**A crystal with the wanted effective hole mass among crystals that contain yttrium**

Among 10 crystals that contain yttrium, I looked for one with an effective hole mass of 1.895 mₑ, within 0.060 mₑ, calculating one at a time with r2SCAN in VASP. These calculations start from structures that had already been relaxed with PBEsol.

Earlier calculations already give the minimum direct gap of every candidate, listed below.

| candidate | structure | minimum direct gap (eV) |
|---|---|---|
| Y3Sc2InN6 | Cm | 1.3 |
| YAuTe2 | P3m1 | 0.4 |
| YSc3InN5 | R3m | 1.7 |
| YAlGa2N4 | P3m1 | 2.5 |
| YAlInN3 | P2_1 | 2.7 |
| YAlInN3 | P3m1 | 2.5 |
| YAlN2 | C2/m | 2.1 |
| YGa2InO6 | R3 | 3.3 |
| LaY3O6 | R3 | 5.1 |
| Y6ScGaN8 | P2/m | 0.7 |

Among crystals that contain yttrium, a larger minimum direct gap has mostly gone with a larger effective hole mass in earlier results. That steered which candidate I picked next.

I started with Y3Sc2InN6, which gave 0.660 mₑ.

The value was below the target. Going to a larger minimum direct gap meant YAlInN3 (P2_1), at 2.7 eV, which gave 1.892 mₑ.

That matches the target of 1.895 mₑ, so the search among the crystals ended here after two runs.